## Lattice parameter c of TaNb2VN4 (R3m) as a function of pressure

Calculations with PBE in CP2K were run to find the pressure that brings the lattice parameter c of TaNb2VN4 (R3m) to 30.035 Å, within 0.006 Å. Calculations can only be run at 0, 1.5, 3 and 4.5 GPa.

With the first setting, 3 GPa, the value is 29.993 Å.

So far the value is too low. Since pressure usually shortens the lattice parameters, the next setting lies on the side that corrects this, and 0 GPa gives 30.076 Å.

A straight line through the last two runs reaches the target at about 1.5 GPa. The nearest available setting is 1.5 GPa, which gives 30.034 Å.

With this, the search is complete after three runs.